**Finding the pressure that gives CaHf2PbO6 (P4/mmm) the wanted density**

Let's find, for CaHf2PbO6 (P4/mmm), the pressure at which the density is 8.60 g/cm³, allowing 0.01 g/cm³ either way. The calculations are done with PBEsol in VASP 6.6.1. Here the choice is fixed in advance: a run is possible at 0, 1.5, 3 and 6 GPa and at no other setting.

Our first run is at 0 GPa, and it returns 8.53 g/cm³.

With the value too low, and given that pressure raises the density, the next setting to try is 1.5 GPa. It gives 8.60 g/cm³.

Close enough to 8.60 g/cm³, and the search ends after two runs.